## Screening films that contain phosphorus for a target ionisation energy

The aim of this numerical experiment is to find, among 11 films that contain phosphorus, one whose ionisation energy is 5.419 eV within 0.040 eV. The ionisation energy is calculated with PBEsol in the unnamed plane-wave code, one candidate at a time. The table below gives, for each candidate, the band gap obtained in earlier calculations.

\begin{tabular}{lrrr}
\hline
candidate & crystal structure & film & band gap (eV) \\
\hline
GaInP2(11-20) & P3m1 & 4.0 Å & 1.8 \\
GaInAsP(010) & Cm & 10.2 Å & 0.8 \\
AlP(110) & zinc blende & 17.4 Å & 1.0 \\
AlGa4P5(11-20) & R3m & 3.9 Å & 1.8 \\
Ga4Sb2AsP(11-20) & – & 8 Å, P at the surface & 0.8 \\
GaIn4P5(11-20) & R3m & 8.2 Å & 1.3 \\
Ga3InSb2AsP(010) & Cm & 8.4 Å & 0.9 \\
In6SbAs2P3(10-10) & P31m & 12.8 Å & 0.8 \\
SbPO4(010) & P2\_1/m & 7.3 Å & 3.9 \\
In3P2N(11-20) & P3m1 & 7.9 Å & 0.7 \\
In5P3N2(11-20) & R3m & 3.9 Å & 1.6 \\
\hline
\end{tabular}

In earlier results for films that contain phosphorus, those with a larger band gap have mostly shown a higher ionisation energy too, and the selection of candidates relies on this.

The calculation for GaInP2(11-20), the first candidate, yields 5.692 eV. Since the result lies above the target, we turn to a crystal with a smaller band gap, namely GaIn4P5(11-20) at 1.3 eV. It gives 5.276 eV. The straight line through the last two results hits the target near 1.5 eV in band gap. Of the crystals left, In5P3N2(11-20) is nearest, with 1.6 eV. It comes out at 5.463 eV. The search ends here without a match. Judging from the results so far and the rule that guided the selection, the sought crystal should have a band gap between 1.3 eV and 1.6 eV, yet none of the untried candidates falls within that interval. The closest result was that of In5P3N2(11-20), with 5.463 eV.